The question is at which biaxial strain in the (0001) plane the density of WS2 (P6_3/mmc) reaches 7.617 g/cm³, within 0.030 g/cm³. Calculations with PBE+D3(BJ) in VASP provide the answer. Calculations are available only at -2, -1, 0, +1 and +2 %, so the search is confined to these settings.

At 0 %, the initial run yields 7.882 g/cm³. Because stretching a crystal usually lowers its density, a result that is too high points to the side of the range where +2 % lies, and the run at that setting gave 7.624 g/cm³. This lies within the tolerance, and the search ended there.